**Finding the strain along [010] under uniaxial stress at which Mg3ZnCd2Se3S3 (Cm) has the desired uniaxial stress**

At what strain along [010] under uniaxial stress does the uniaxial stress of Mg3ZnCd2Se3S3 (Cm) reach −1.547 GPa, within 0.200 GPa? This is determined by calculations with PBE in SIESTA. Runs may be made at -3, -1.5, +1.5 and +3 %. No other settings are possible.

A first run is made at +3 %. It gives 1.455 GPa.

The value obtained is too high. Physically, more stretching needs more tensile stress. The search accordingly proceeds to −1.5 %, with a result of −0.791 GPa.

The last two runs, joined by a straight line, point to about −3.0 %. At −3 %, the nearest setting available, the result is −1.630 GPa.

This agrees with the target of −1.547 GPa within the tolerance. The search stops.